For RhRu (C2), the pressure is sought at which the volume per atom equals 12.88 Å³ to within 0.03 Å³. Each run uses PBEsol in SIESTA 5.4.2. Calculations are available only at 0, 4, 8, 12 and 16 GPa.

At 4 GPa, the first run yields 13.30 Å³. The value so far is too high. Since pressure lowers the volume per atom, the next setting is 8 GPa, which gives 13.16 Å³. A straight line through the last two runs reaches the target at about 16.0 GPa. The nearest available setting is 16 GPa, which gives 12.88 Å³. This meets the target of 12.88 Å³ within the tolerance, and no further runs are needed.